In this example we have 13 crystals of space group Pmmm that contain oxygen and want to find one whose bulk modulus is 219.9 GPa, within 3.0 GPa. The bulk modulus is calculated for one candidate at a time, using SevenNet-0 in SevenNet. We can draw on earlier calculations here, since they give the formation energy of every candidate. The table that follows summarizes them.

| candidate | formation energy (eV/atom) |
|---|---|
| BaSrTiNbO6 | -2.98 |
| HfSiGe2O8 | -2.25 |
| HfTa2NbO8 | -2.80 |
| ZrHf2SnO8 | -3.04 |
| BaSrZrNbO6 | -3.00 |
| Hf2GeSnO8 | -2.58 |
| Hf2SiSnO8 | -2.72 |
| BaSrHfNbO6 | -3.07 |
| BaSrHfTiO6 | -3.27 |
| ZrSiGeSnO8 | -2.16 |
| TaRuO4 | -1.92 |
| HfTa3O8 | -2.83 |
| ZrNbO4 | -2.86 |

To choose among the candidates, we rely on earlier results for crystals of space group Pmmm that contain oxygen. In those, a higher formation energy has mostly been accompanied by a higher bulk modulus.

We begin with BaSrHfNbO6, whose bulk modulus comes out as 156.8 GPa. This is too low, so we next try a crystal with a higher formation energy: HfSiGe2O8, whose formation energy is -2.25 eV/atom. It gives 220.2 GPa. Since this result falls within the tolerance, we have found the crystal that matches 219.9 GPa, after two runs.